The aim is to find, among 9 crystals that contain bismuth, one with an effective electron mass of 0.266 mₑ, within 0.010 mₑ. Candidates are calculated one after the other with LDA in GPAW.

Earlier calculations give the band gap of each candidate:

```
candidate	structure	band gap (eV)
CaLiBi	half-Heusler	1.437
CaMg2Bi2	P-3m1	0.609
CsBiSe2	R-3m	0.958
BiClO	P4/nmm	2.495
BiTeF	P6_3mc	0.746
Bi2Se3	Pnma	0.796
Al4Bi2SbAs	P-42m	0.405
GaBiO3	P6_3/mmc	1.198
Li2Bi2Se3S	Imm2	0.388
```

Among crystals that contain bismuth, a larger band gap has mostly gone with a larger effective electron mass in earlier results. The search uses this as a guide.

The calculation for BiTeF comes first and yields 0.252 mₑ.

The value is too low. The candidate Bi2Se3 has a larger band gap, 0.796 eV, and its result is 0.268 mₑ.

The crystal meets the criterion, so no further candidate is needed. Total: two runs.